Tuning the share of As replaced by P to reach a chosen bulk modulus in Al2SbAs (P3m1)

Which share of As replaced by P brings the bulk modulus of Al2SbAs (P3m1) to 68.6 GPa? We accept anything within 0.5 GPa. To find out, we run MACE-MPA-0 in MACE. There are runs at 0, 33.3, 66.7 and 100 %. Those are the only settings we can use.

We start at 33.3 %. The result is 65.1 GPa. The result is too low. We need a second point to see the trend. At 0 % we get 61.1 GPa. Draw a straight line through the last two runs. It hits the target at about 62 %. The nearest setting we can use is 66.7 %, and it gives 68.3 GPa. This is close enough to 68.6 GPa. We are done, after three runs.